# The density of states near the Fermi level of crystals that contain tantalum: a search for a given value

Which of 13 crystals that contain tantalum has a density of states near the Fermi level of 0.27 states/eV per atom, within 0.02 states/eV per atom, is examined here with PBE in SIESTA, the density of states near the Fermi level being calculated for one candidate at a time. The following table gives the mean atomic mass of every candidate, which is known in advance.

\begin{tabular}{lr}
\hline
candidate & mean atomic mass (u) \\
\hline
Ta3Ge3SnC (Cm) & 111.4 \\
TaMoN2 (P-6m2) & 76.2 \\
HfTiTaNbN4 (P2/m) & 69.5 \\
Ta2Mo (I4/mmm) & 152.6 \\
TaNbSe5 (Pm) & 95.5 \\
TaNbMo3 (R3m) & 112.3 \\
Ti4TaC5 (R-3m) & 43.2 \\
Ta4Si3Ge (Cmmm) & 110.1 \\
CaMgTa2N4 (I-4m2) & 60.3 \\
TaGe2Sn (P3m1) & 111.2 \\
TiTa3C4 (Cmmm) & 79.8 \\
ZrTaN2 (P3m1) & 75.0 \\
TaWSi4 (Cmmm) & 79.5 \\
\hline
\end{tabular}

For crystals that contain tantalum, it is known from earlier results that the density of states near the Fermi level is mostly higher where the mean atomic mass is higher. This relation served as a guide in the search.

1. Calculation of HfTiTaNbN4 as the first candidate yields 0.40 states/eV per atom.
2. This result is too high, so a crystal with a lower mean atomic mass is taken next: CaMgTa2N4, with a mean atomic mass of 60.3 u. It gives 0.28 states/eV per atom.

This crystal is therefore the one that was sought, and the search was concluded after two runs.